We search 12 crystals of space group P3m1 that contain nitrogen for a density of states near the Fermi level of 0.15 states/eV per atom within 0.02 states/eV per atom, calculating each candidate separately with vdW-DF-cx in SIESTA 5.4.2. The table below shows the mean nearest-neighbour distance of each candidate, as found in earlier calculations.

```
candidate  mean nearest-neighbour distance (Å)
HfTi2CN2                                2.1610
ZrMoCN                                  2.2218
Al3SbN2                                 2.0489
TaWN                                    2.1462
TiMo3CN3                                2.1521
Al3PN2                                  1.9812
Zr2HfCN2                                2.2816
HfTi2MoN4                               2.1412
HfMo2CN2                                2.1676
AlGaAsN                                 2.0805
AlGaSbN                                 2.1273
HfV2CN2                                 2.1085
```

Among crystals of space group P3m1 that contain nitrogen, a larger mean nearest-neighbour distance mostly goes with a higher density of states near the Fermi level, according to earlier results. The search uses this to pick candidates. We start with HfTi2CN2, whose density of states near the Fermi level comes out as 0.36 states/eV per atom. The result exceeds the target. We pick AlGaAsN, with a smaller mean nearest-neighbour distance of 2.0805 Å, and obtain 0.14 states/eV per atom. The result falls within the tolerance of the target, so this crystal is the one sought, found after two runs.